**Searching among crystals that contain mercury for a crystal with a chosen density**

This search looks among 10 crystals that contain mercury for a density of 6.39 g/cm³ within 0.30 g/cm³. Each candidate is calculated in turn with PBE in VASP 6.6.1.

Each candidate comes with a known mean atomic mass, listed here.

| candidate | mean atomic mass (u) |
|---|---|
| Eu3LuCd2Hg2 (P-4m2) | 157.11 |
| MnHgSe2 (P3m1) | 103.37 |
| HgPbTeS (P3m1) | 141.86 |
| AuHg2PtGe2 (R-3m) | 156.41 |
| Hg3As2 (Pn-3m) | 150.32 |
| Be2CdHgS4 (P3m1) | 57.41 |
| MgCdHg2Te3S (Aem2) | 119.09 |
| AgAuHg2 (Heusler) | 176.50 |
| MnAl9HgMo (P-6m2) | 49.53 |
| K2Hg3Ge2Se8 (C2) | 97.13 |

The choice of candidates draws on earlier results for crystals that contain mercury, in which those with a higher mean atomic mass mostly show a higher density.

1. The search begins with K2Hg3Ge2Se8, which gives 5.07 g/cm³.
2. The value lies below the target. A candidate with a higher mean atomic mass is needed. MgCdHg2Te3S, at 119.09 u, gives 5.95 g/cm³.
3. From the last two results, a straight line points to a mean atomic mass of about 130.07 u. Closest to that is HgPbTeS, with 141.86 u, which gives 6.56 g/cm³.

Being within the tolerance, this crystal concludes the search.